# Finding the biaxial strain in the (0001) plane that gives ScZnInO4 (R3m) the wanted strain normal to the plane

We seek the biaxial strain in the (0001) plane at which ScZnInO4 (R3m) attains a strain normal to the plane of 1.7 % to within 0.2 %, determining it through r2SCAN calculations in VASP 6.6.1. It should be kept in mind that the available settings are limited to -2, -1, +1 and +2 %.

At +1 %, the initial calculation yields −0.9 %.

The result so far was too low, and since a crystal that is stretched in a plane usually gets thinner across it, the next run used −2 %, which gave 1.6 %. The result is therefore close enough to the target, and the search concluded after two runs.